## Thickness of a film with (111) faces needed for a given electron affinity in Mg2Ge (antifluorite)

Goal: find the thickness of a film with (111) faces at which the electron affinity of Mg2Ge (antifluorite) reaches 2.577 eV, within 0.010 eV. Calculations with HSE06+D3(BJ) in VASP 6.6.1. The crystal structures used here had been relaxed with PBEsol. The available settings are 7.3, 11, 14.7 and 18.4 Å, and no others can be run.

At 7.3 Å the result is 2.454 eV. Starting at an end of the range gave a value that was too low. That leaves settings on one side only. The next run uses 11 Å and gives 2.571 eV. This is within tolerance of the target, so the search ends.